We want to find the pressure at which GaMo3 (Pm-3n) has a density of 9.69 g/cm³, give or take 0.01 g/cm³. To get there we run PBE calculations in VASP. The list of possible settings is short: 0, 1.5, 3 and 4.5 GPa. Nothing outside that list can be run.

A first run at 1.5 GPa gives 9.75 g/cm³. The value so far is too high. We know that pressure raises the density, so the next setting should be on the side this points to. That is 0 GPa, and it gives 9.69 g/cm³. This is close enough to 9.69 g/cm³, and we can stop after two runs.